# Locating the pressure at which SrCd3F8 (Pm-3m) attains a given change in volume per atom

Calculations with PET-OMat-S in UPET 0.3.1 are used to locate the pressure at which the change in volume per atom of SrCd3F8 (Pm-3m) reaches -4.22 % to within 0.30 %. Runs are limited to 2, 4, 6 and 8 GPa, and no intermediate settings are available.

A first calculation is made at 8 GPa and gives -7.46 %. At the extreme setting used first, the value was too low. Settings on one side are therefore the only ones left, and 6 GPa was tried next. It gave -5.87 %. From the last two runs, a linear estimate puts the target at roughly 3.9 GPa. The run at 4 GPa, the nearest available setting, gives -4.11 %. The target value is thus reached within the tolerance, and the search ends at this point.

The following table collects all of these runs in the sequence in which they were performed.

| pressure (GPa) | change in volume (%) |
|---|---|
| 8 | -7.46 |
| 6 | -5.87 |
| 4 | -4.11 |